This entry identifies which of 16 crystals of space group R3m has a density of 7.02 g/cm³, within 0.20 g/cm³. It calculates the density for one candidate at a time with PBE in VASP.

The following table lists the mean atomic mass of each candidate, which is already known.

```
candidate    mean atomic mass (u)
Ga5Sb3As2                    86.4
Mg2Zn3Cd2O7                  41.5
Zn3Cd5SeS7                   66.3
V3RuO6                       35.0
BiSb                        165.4
ZrAlAg2BO6                   40.1
MnFeAs2O6                    35.7
Si3Ge7                       59.3
LiInTe2                      94.2
KClO3                        24.5
Tl3AsS3                     112.0
AgAuSn                      141.2
Tl3AsSe3                    132.1
Mg2Cd3O5                     46.6
ZnHg3Te3Se                  141.1
AlGaSbP                      62.4
```

In earlier results for crystals of space group R3m, the density is mostly higher when the mean atomic mass is higher. The candidates are chosen with this in mind.

A calculation for MnFeAs2O6, the first candidate, gives a density of 4.51 g/cm³. Too low. A candidate with a higher mean atomic mass follows, namely Ga5Sb3As2 at 86.4 u, and yields 5.22 g/cm³. The result falls short of the target. The search moves to a higher mean atomic mass and takes Tl3AsSe3 (132.1 u), which gives 6.98 g/cm³. This crystal is the one the search looks for, so the search stops here.